**Screening of crystals with the cubic perovskite structure for shear modulus**

The search seeks, among 9 crystals with the cubic perovskite structure, one with a shear modulus of 93 GPa to within 5 GPa, calculating each candidate in turn with PBEsol in GPAW. The table lists the formation energy of each candidate as obtained in earlier calculations.

| candidate | formation energy (eV/atom) |
|---|---|
| CsScCl3 | −2.032 |
| MgAgF3 | −2.420 |
| SiPbO3 | −1.884 |
| KTaO3 | −2.720 |
| RbGeI3 | −0.966 |
| CsCdI3 | −1.133 |
| RbMgF3 | −3.260 |
| YAlO3 | −3.276 |
| CsSnI3 | −1.122 |

In earlier results for crystals with the cubic perovskite structure, those with a higher formation energy mostly showed a lower shear modulus. Candidates are chosen with this in mind. The first candidate, MgAgF3, gives a shear modulus of 39 GPa. To raise the result, YAlO3, with a lower formation energy of −3.276 eV/atom, is calculated next: 147 GPa. The last two results, joined by a straight line, point to a formation energy near −2.848 eV/atom. Among those left, KTaO3 at −2.720 eV/atom is closest, and it gives 128 GPa. The results so far and the search rule place the sought crystal at a formation energy between −2.720 eV/atom and −2.420 eV/atom, but none of the remaining candidates falls in this range. The closest result, 128 GPa, was obtained for KTaO3.